Choosing among elemental crystals to match a set elastic constant C44

This page records a search among 8 elemental crystals for an elastic constant C44 of 42.38 GPa, with a tolerance of 5.00 GPa. Each candidate is calculated in turn with vdW-DF-cx in SIESTA.

Earlier calculations give the following volumes per atom for the candidates.

| candidate | volume per atom (Å³) |
|---|---|
| Co (fcc) | 10.521 |
| Si (P6_3/mmc) | 20.599 |
| Ir (fcc) | 14.193 |
| Ti (bcc) | 16.794 |
| Ag (bcc) | 17.146 |
| S (Pm-3m) | 17.062 |
| Cu (fcc) | 11.482 |
| Ti (fcc) | 16.852 |

The choice is guided by earlier results for elemental crystals, in which candidates with a larger volume per atom mostly have a lower elastic constant C44.

The first candidate is Co, and its elastic constant C44 comes out as 169.26 GPa. This is above the target, so we move to a crystal with a larger volume per atom, namely Ir (14.193 Å³), which gives 275.72 GPa. For Ir, the result moves away from the target, which the rule of thumb did not lead us to expect. Other factors besides the volume per atom must play a part, so the search goes on. Since the value is too high, a crystal with a larger volume per atom comes next. That is Si, at 20.599 Å³, and it yields 44.56 GPa. This is the crystal we were looking for, so the search ends here.